Searching crystals that contain selenium for a given effective electron mass

Here's a search through 9 crystals that contain selenium for an effective electron mass of 0.360 mₑ (tolerance 0.010 mₑ). Each effective electron mass is a PBE+D3 calculation in GPAW 26.7.0, done one candidate at a time. From earlier calculations we already know the minimum direct gap of every candidate:

| candidate | minimum direct gap (eV) |
|---|---|
| SnSeS (P3m1) | 1.3 |
| GaInSeS (R3m) | 0.7 |
| Zn3CdSe2S2 (P3m1) | 0.8 |
| GaInSeS (P-6m2) | 0.5 |
| In4Se3S (P3m1) | 0.4 |
| GaSe (R3m) | 0.7 |
| Li2Se (antifluorite) | 3.6 |
| Mg3ZnSe4 (P4/mmm) | 0.8 |
| In2SeS (P6_3mc) | 0.5 |

For crystals that contain selenium, earlier results suggest that those with a larger minimum direct gap mostly have a larger effective electron mass too. That helps narrow down which candidate to try. Zn3CdSe2S2 comes first, at 0.118 mₑ. Too low means going to a larger minimum direct gap. For Li2Se (minimum direct gap 3.6 eV) the result is 0.369 mₑ. This one meets the target of 0.360 mₑ, so the search ends here after two runs.